### Finding a crystal with a given minimum direct gap among crystals of space group R3m that contain selenium

We want to find, among 11 crystals of space group R3m that contain selenium, one with a minimum direct gap of 0.64 eV, give or take 0.05 eV. Candidates are calculated one after another with LDA in GPAW. The table below lists the mean nearest-neighbour distance for each candidate, taken from earlier calculations.

| candidate | mean nearest-neighbour distance (Å) |
|---|---|
| MgSnSeS | 2.714 |
| ZnBeTeSe | 2.302 |
| Zn2TeSe | 2.454 |
| MgZnSe2 | 2.440 |
| ZnCdTeSe | 2.549 |
| AlSbTeSe2 | 2.711 |
| TlBiTeSe | 3.024 |
| MgCdSe2 | 2.556 |
| MgCdSeS | 2.466 |
| MgHgSe2 | 2.568 |
| HgPbTeSe | 2.751 |

In earlier work on crystals of space group R3m that contain selenium, the minimum direct gap has generally been smaller where the mean nearest-neighbour distance is larger, so we pick candidates with that in mind. We start with AlSbTeSe2, which gives 0.42 eV. Since the value is too low, a crystal with a smaller mean nearest-neighbour distance comes next. That is MgHgSe2, at 2.568 Å, and it yields 0.24 eV. Contrary to the rule of thumb, MgHgSe2 takes us further from the target. The mean nearest-neighbour distance evidently does not decide everything, and we carry on. Since the value is too low, a crystal with a smaller mean nearest-neighbour distance comes next. That is MgZnSe2, at 2.440 Å, and it yields 1.59 eV. From a straight line through the last two results, the mean nearest-neighbour distance we want is about 2.530 Å. The nearest remaining candidate is ZnCdTeSe (2.549 Å), giving 0.64 eV. This is the crystal we were looking for, so the search ends here.